## Using the biaxial strain in the (001) plane to reach a given volume per atom for MgNiH2 (P4/mmm)

Using VASP with PBEsol, we search for the biaxial strain in the (001) plane at which the volume per atom of MgNiH2 (P4/mmm) equals 8.418 Å³ within 0.010 Å³. The set of available settings is limited to 0, +1, +2 and +3 %.

Starting at 0 %, we obtain 8.343 Å³. Our value is too low. It is known that stretching a crystal usually gives it more volume, so the search continues with +1 %. This gives 8.425 Å³. As this falls within the tolerance, we stop the search, having made two runs in total. An interpolation between the runs suggests that the value would be exactly 8.418 Å³ at roughly +0.91 %.